### Finding a target minimum direct gap among crystals that contain aluminium

Among 11 crystals that contain aluminium, one with a minimum direct gap of 0.912 eV ± 0.100 eV is to be found. WC calculations in GPAW 26.7.0 are made for one candidate at a time. Prior to these calculations, the structures were relaxed with PBEsol. Known values of mean atomic mass for all candidates are given in the following table.

| candidate | mean atomic mass (u) |
|---|---|
| AlGa4BN6 (Cm) | 33.4 |
| ScAlCu2O4 (C2/m) | 32.9 |
| AlGaInSb3 (Imm2) | 96.1 |
| YAl2InN4 (C2/m) | 39.2 |
| Al3InSbAs3 (Cm) | 67.8 |
| AlGaInP3 (P3m1) | 50.7 |
| Al3GaO6 (R3) | 24.7 |
| InAlSb2 (P3m1) | 96.3 |
| Sc2AlGaS6 (R3) | 37.9 |
| Al3SbP2 (P3m1) | 44.1 |
| TaAlO4 (P-4m2) | 45.3 |

Among crystals that contain aluminium, a higher mean atomic mass has mostly been found together with a smaller minimum direct gap in earlier results. The choice of the next candidate was guided by this. The first candidate is TaAlO4, for which 3.018 eV is obtained. Since the value is too high, a higher mean atomic mass is looked for. AlGaInSb3 (96.1 u) is chosen and gives 0.207 eV. With the result below the target, Al3InSbAs3 is calculated next, as its mean atomic mass of 67.8 u is lower. This yields 0.843 eV. With this, the sought crystal is found, and no further candidates were calculated.